We seek the share of Ge replaced by Sb at which Ge (Ia-3) attains a distance to the site's neighbours of 2.482 Å, within 0.010 Å, using PBEsol calculations in GPAW. Calculations are, however, available only at 0, 3.12, 6.25 and 12.5 %, so the answer must be drawn from these settings alone.

The calculation at 12.5 % returns 2.729 Å. 6.25 % is taken next, because the first run, made at the outermost setting, returned a value that was too high and so left only one direction open. The value at 6.25 % is 2.690 Å. The change was in the right sense but too small, and 3.12 %, beyond the last setting, is tried next. This yields 2.686 Å. The last step went in the right direction but not far enough, so the next run is at 0 %, further on. It gives 2.488 Å. With the target met to within the tolerance, nothing further is required.